Which of 10 crystals of space group P3m1 has a Fermi velocity of 2.836 ×10⁵ m/s, within 0.100 ×10⁵ m/s? The Fermi velocity is calculated with PBE in GPAW, one candidate at a time. Before these calculations, the structures were relaxed with PBEsol, which is not the method used here. The mean atomic mass is already known for each candidate and is listed below.

| candidate | mean atomic mass (u) |
|---|---|
| Co2RhIr | 103 |
| AlCoAg2 | 75 |
| MgCuNF | 30 |
| AuBiS2 | 118 |
| FeMoAsP | 64 |
| GaAuS2 | 83 |
| CrWN2 | 66 |
| Cu2AsCl | 59 |
| CrCuTeSe | 81 |
| Fe2NCl | 40 |

Previous calculations on crystals of space group P3m1 show a tendency for the Fermi velocity to be higher when the mean atomic mass is higher, and this informs the selection.

For the first candidate, AuBiS2, the Fermi velocity is found to be 5.158 ×10⁵ m/s.

The value lies above the target. The next candidate has a lower mean atomic mass: CrWN2, at 66 u, which gives 2.838 ×10⁵ m/s.

The crystal therefore meets the requirement, and the search stops after two runs.